The question was at which strain along [001] under uniaxial stress the uniaxial stress of WO3 (P4/ncc) would be 1.775 GPa, with a tolerance of 0.200 GPa. It was answered by runs with PET-OMAD-S in UPET. Calculations could be carried out only at -1.5, -0.75, +0.75 and +1.5 %.

At -0.75 %, the starting point, the result was -1.475 GPa. The result up to this point was too low. Because more stretching needs more tensile stress, the setting was changed to +1.5 %. This gave 2.177 GPa.

The target lay between the results at -0.75 % and +1.5 %, so +0.75 %, between the two, was tried next. It gave 1.191 GPa. The search ended without a matching setting. Between +0.75 % and +1.5 %, which were adjacent, the results bracketed 1.775 GPa without either lying within the tolerance. The nearest value, 2.177 GPa, belonged to +1.5 %. A straight line through both results crossed 1.775 GPa near +1.19 %.